Problem: at which biaxial strain in the (001) plane does the density of PdPt (P4/mmm) reach 17.111 g/cm³, within 0.008 g/cm³? Calculations with PBEsol in GPAW 26.7.0 answer this. Runs can be done only at -1.5, -1, -0.5 and 0 %.

The first run, at 0 %, gives 16.961 g/cm³.

The value so far is too low. Since stretching a crystal usually lowers its density, the next setting is -0.5 %, which gives 17.009 g/cm³.

The straight line through the last two points meets the target near -1.56 %. Next, then, is -1.5 %, with 17.113 g/cm³.

This is within the tolerance, so the search ends here.